The task is to pick from 9 crystals that contain fluorine one whose lattice thermal conductivity at 300 K is 2.82 W/(m K), to within 0.60 W/(m K). I run PET-OMat-S calculations in UPET for one candidate after another.

For every candidate the mean atomic mass is known beforehand:

```
candidate,structure,mean atomic mass (u)
ZnF2,rutile,34.5
CaClF,P4/nmm,31.5
BaF2,fluorite,58.4
NaF,rock salt,21.0
Mg2NF,I4_1/amd,20.4
CaF2,fluorite,26.0
AlF3,R-3c,21.0
CsCaF3,cubic perovskite,46.0
MgF2,rutile,20.8
```

Among crystals that contain fluorine, a higher mean atomic mass has mostly gone with a lower lattice thermal conductivity at 300 K in earlier results, and this guides my choice.

The first candidate is ZnF2. Its lattice thermal conductivity at 300 K is 6.34 W/(m K).

The value is too high, so the next candidate is CsCaF3, with a higher mean atomic mass of 46.0 u. It yields 2.67 W/(m K).

With this I have found the crystal for the target of 2.82 W/(m K) after two runs.